## Searching crystals of three elements for a given mean nearest-neighbour distance

So we have 16 crystals of three elements to pick from. Target mean nearest-neighbour distance: 2.58 Å, tolerance 0.02 Å. Calculations are SevenNet-0 in SevenNet 0.13.0, one crystal at a time. The table lists the mean atomic mass for each candidate. We have those numbers already.

| candidate | mean atomic mass (u) |
|---|---|
| YAl3N4 (Pm-3m) | 28.23 |
| Pb2TeO (R-3m) | 139.50 |
| Nb2CN (Pnnm) | 52.96 |
| Ag3AsO4 (P-43n) | 57.82 |
| Sc3InN4 (C2/c) | 38.21 |
| Co2NiPt (I4/mmm) | 92.91 |
| LuYO3 (P3m1) | 62.37 |
| NiPtSi2 (Pmc2_1) | 77.49 |
| Ga3AlN4 (Pm-3m) | 36.52 |
| FeCoF4 (Cmmm) | 31.80 |
| HgReO3 (cubic perovskite) | 86.96 |
| HfNbN2 (P-3m1) | 74.85 |
| Zr3Cu4Pb2 (P-62m) | 104.70 |
| VCo2Si (Heusler) | 49.22 |
| Nb4P3C (Pmmm) | 59.57 |
| Mg2ZnO3 (I4/mmm) | 27.00 |

We look at earlier results for crystals of three elements. Those with a higher mean atomic mass mostly show a larger mean nearest-neighbour distance. So we choose with that in mind.

1. For Sc3InN4, the mean nearest-neighbour distance is 2.25 Å. That's our starting point.
2. Below target. Next is HgReO3, whose mean atomic mass is higher, at 86.96 u. We get 2.14 Å.
3. With HgReO3 we drifted away from the target. So there's more to it than the mean atomic mass. Let's continue. To bring the value up, the next pick had a higher mean atomic mass. It was Pb2TeO, whose mean atomic mass was 139.50 u, and the result was 2.87 Å.
4. That's above the target. We go for a lower mean atomic mass: Zr3Cu4Pb2, with 104.70 u. Result: 2.61 Å.
5. Put a straight line through the last two results. It puts the target at a mean atomic mass of about 100.68 u. Of those left, Co2NiPt comes closest, at 92.91 u. It gives 2.57 Å.

So this is the crystal we were looking for.